PBE calculations in VASP 6.6.1 are used to find the pressure at which the density of Mg3TeSeS (P3m1) equals 3.23 g/cm³ to within 0.01 g/cm³. Runs are available at 0, 0.5, 1 and 2 GPa and at no other settings.

At 0 GPa, the starting point, the calculation yields 3.10 g/cm³.

The value obtained so far is too low. Since pressure raises the density, the next run uses 1 GPa, which gives 3.17 g/cm³.

From the last two results, a linear estimate places the target at roughly 1.86 GPa. The run at 2 GPa, the nearest available setting, yields 3.23 g/cm³.

This is within the tolerance, so the search is complete.